Among 11 crystals of space group Pnma, we look for one whose density is 3.37 g/cm³, give or take 0.20 g/cm³, using MACE-MPA-0+D3(BJ) in MACE 0.3.16 to calculate one candidate after another.

For each candidate, the table below gives its mean atomic mass, which is known beforehand.

```
candidate,mean atomic mass (u)
CsPbI3,144
Sb2S3,68
CaTiO3,27
YAlO3,33
ScHO2,19
BiClO,87
Al2GeO5,26
Al2SiO5,20
CuSbS2,62
MgSiO3,20
SrHfO3,63
```

The search is guided by earlier results for crystals of space group Pnma, in which a higher mean atomic mass usually came with a higher density.

The search starts with CsPbI3, whose density turns out to be 5.35 g/cm³. The result lies above the target. We move to a crystal with a lower mean atomic mass, BiClO (87 u), and get 7.45 g/cm³. Contrary to the rule of thumb, BiClO lands further from the target, a sign that mean atomic mass alone does not decide the outcome. We go on. Since the result is too high, the search turns to ScHO2, whose mean atomic mass is lower at 19 u. Its result is 3.32 g/cm³. This is the crystal the search was looking for, found after three runs.